At which pressure does Ta (bcc) reach a product of resistivity and mean free path of 4.047 ×10⁻¹⁶ Ω m², within 0.020 ×10⁻¹⁶ Ω m²? We determine this by AM05 calculations with VASP 6.6.1. In this protocol, the allowed settings are fixed to 0, 5, 10 and 20 GPa. Intermediate settings cannot be run.

The starting point is 0 GPa, with a result of 4.128 ×10⁻¹⁶ Ω m². The first run used a setting at one end of the available range, and its result came out too high. Only settings on one side are left to try, so the next run uses 10 GPa. It gives 3.967 ×10⁻¹⁶ Ω m². From a linear estimate through the two most recent runs, the target should lie at about 5.0 GPa. The next run is at 5 GPa, the nearest available setting, and gives 4.044 ×10⁻¹⁶ Ω m². At 5 GPa, with 4.044 ×10⁻¹⁶ Ω m², the target of 4.047 ×10⁻¹⁶ Ω m² is met after three runs.

For reference, all runs are collected in the following table in the order they were carried out.

```
pressure (GPa)  resistivity × mean free path (×10⁻¹⁶ Ω m²)
0                                                    4.128
10                                                   3.967
5                                                    4.044
```